For GeSeS (single layer), the biaxial strain in its plane is varied until the maximum zone-centre phonon frequency without LO shift reaches 298.1 cm⁻¹ within 1.0 cm⁻¹. Each run is a MACE-MPA-0 calculation in MACE. Results are available for -2, -1, 0, +1 and +2 %, and nowhere in between.

At 0 %, the starting run gives 304.3 cm⁻¹. This is too high, and one run does not show which way to go, so a second run follows at +2 %. It gives 291.9 cm⁻¹. Following a straight line through the last two points, the target should be reached near +1.0 %. At +1 %, the closest available setting, the result is 297.9 cm⁻¹. This is within the tolerance, so the search ends here.